Screening crystals of space group P2 for a target band gap

Among 11 crystals of space group P2, a crystal with a band gap of 1.49 eV, within 0.10 eV, was sought. Candidates were calculated one after another using PBE in VASP 6.6.1. Earlier calculations had already given mean nearest-neighbour distance for every candidate. These values are listed below.

```
candidate     mean nearest-neighbour distance (Å)
MgZnW2O8                                    1.893
ZrSiGePbO8                                  1.903
ZrHf2MoO8                                   2.051
TaSi2Ge2PbC2                                2.161
SiSnCO6                                     1.531
ZrHfGe2O8                                   1.932
LuScTaNbO8                                  1.969
Ti3WSi5Ge3                                  2.566
HfSiGeS6                                    2.198
CdHgTeS                                     2.639
SiGeCO6                                     1.504
```

In earlier results for crystals of space group P2, a smaller band gap was mostly found where the mean nearest-neighbour distance was larger. This trend guided the search.

The first candidate was ZrHfGe2O8, with a band gap of 3.36 eV.

Being too high, the value called for a crystal with a larger mean nearest-neighbour distance. HfSiGeS6, at 2.198 Å, was chosen and gave 1.46 eV.

This crystal met the tolerance, and the search ended with it. In total, two runs were made.